The share of Ag replaced by Cu that brings ZrTiAg (P4/nmm) to the wanted mean nearest-neighbour distance

You want to know what share of Ag replaced by Cu brings the mean nearest-neighbour distance of ZrTiAg (P4/nmm) to 2.7944 Å, give or take 0.0070 Å. I find out with PBEsol in the unnamed code. I can run the calculations at 0, 25, 50, 75 and 100 % and at no other settings.

The first run, at 0 %, gives 2.8287 Å. The first run was made at an extreme of the available settings, and the value obtained was too high. Only the settings on one side therefore remain, and 25 % is taken next. It gives 2.7969 Å. This meets the target 2.7944 Å within the tolerance, so no further runs are needed.